We sought the strain along [001] under uniaxial stress at which the volume per atom of Ni3GeO4 (Cm) reached 9.77 Å³ to within 0.01 Å³, using rev-vdW-DF2 calculations in VASP 6.6.1. Only the settings -2, -1, 0 and +1 % were accessible to the calculations.

The search began at 0 %, with a result of 9.83 Å³. Because stretching a crystal usually gives it more volume, and the value so far was too high, we moved to −1 %. It gave 9.80 Å³. From a straight line through the last two points, the target lay at about −2.0 %. The run at −2 %, the nearest setting, gave 9.77 Å³. This was within the tolerance, and the search ended after three runs.